Tuning the minimum optical phonon frequency of LuH2 (fluorite) by biaxial strain in the (111) plane

The question was at which biaxial strain in the (111) plane the minimum optical phonon frequency of LuH2 (fluorite) reaches 970.2 cm⁻¹, within 2.0 cm⁻¹. We answered it with PBEsol calculations in VASP. Only the settings -1, -0.5, 0, +0.5 and +1 % were available for the runs.

We started at 0 %, which gave 1000.8 cm⁻¹. The value was above the target. Since the direction was not yet known, we tried +0.5 % next and got 985.3 cm⁻¹. A straight line through the last two runs reached the target at about +0.99 %. The nearest available setting was +1 %, which gave 969.3 cm⁻¹. It lay within the tolerance, and the search stopped there.